The task is to find, among 12 sheets that contain selenium, one whose electron affinity is 4.416 eV within 0.050 eV. The electron affinity comes from PBEsol+D3(BJ) calculations in GPAW, run for one candidate at a time. The crystal structures were relaxed with PBE+D3(BJ) beforehand, and these calculations use those geometries. The band gap of each candidate is already known from earlier calculations:

| candidate | form | band gap (eV) |
|---|---|---|
| SnSe2 | 2 layers | 0.591 |
| Bi2TeSe2 | single layer | 1.134 |
| GeSn2Se6 | single layer | 0.312 |
| Bi2Se2S | parallel, Se over Se | 0.707 |
| Ga2SeS | 2 layers | 1.676 |
| InSe | parallel, Se over Se | 1.160 |
| BiSbSe3 | 2 layers | 0.364 |
| Bi2Sb4Te3Se6 | 2 layers | 0.503 |
| Sb2Te2Se | 3 layers | 0.221 |
| GaInSe2 | 4 layers | 0.597 |
| Ga3Te2Se | single layer | 1.500 |
| SnSeS | single layer | 0.912 |

Among sheets that contain selenium, a larger band gap has mostly gone with a smaller electron affinity in earlier results, so the next candidate is chosen accordingly.

1. For Sb2Te2Se, the first candidate, the result is 4.511 eV.
2. The result is above the target, so I moved to a crystal with a larger band gap, namely GeSn2Se6 at 0.312 eV. It gives 5.501 eV.
3. The result for GeSn2Se6 moved away from the target, against the rule of thumb, so the band gap is not all that matters here. The search goes on. To bring the value down, the next candidate has a larger band gap: InSe (1.160 eV). The result is 4.420 eV.

That result is within the tolerance of the target, so this is the crystal the search was after.